Searching films that contain indium for a target ionisation energy

Among 9 films that contain indium, I wanted one with an ionisation energy of 5.38 eV, to within 0.02 eV. The ionisation energy was calculated with WC in GPAW 26.7.0 for one candidate at a time. The crystal structures were relaxed with r2SCAN before these calculations. The table below gives the band gap of each candidate, taken from earlier calculations.

```
candidate        crystal structure    film  band gap (eV)
Al2InSb3(100)                I-4m2  11.1 Å            0.5
Ga2InAs2P(100)                Imm2   8.1 Å            1.1
Ga2InP3(110)                Cmc2_1  11.6 Å            1.5
GaInP2(11-20)                 P3m1  10.0 Å            1.4
GaIn2SbAs2(010)               Imm2   6.4 Å            0.2
InAlSb2(11-20)                P3m1   6.7 Å            0.6
GaInAsN(11-20)                P3m1   5.6 Å            0.5
GaIn2P3(010)                  Imm2  12.1 Å            1.1
InSb(11-20)               wurtzite   9.2 Å            1.1
```

In earlier results for films that contain indium, the ionisation energy is mostly higher when the band gap is larger. This trend guides the choice.

The search starts at GaInAsN(11-20), whose ionisation energy is 5.16 eV. Below the target, so I went to a larger band gap. Ga2InAs2P(100) (1.1 eV) gives 5.13 eV. For Ga2InAs2P(100) the value went the wrong way despite its band gap. The rule of thumb does not hold every time, and I carried on. Since the result is below the target, I picked Ga2InP3(110), with a larger band gap of 1.5 eV. Its result is 5.38 eV. This crystal is the match, and the search is finished after three runs.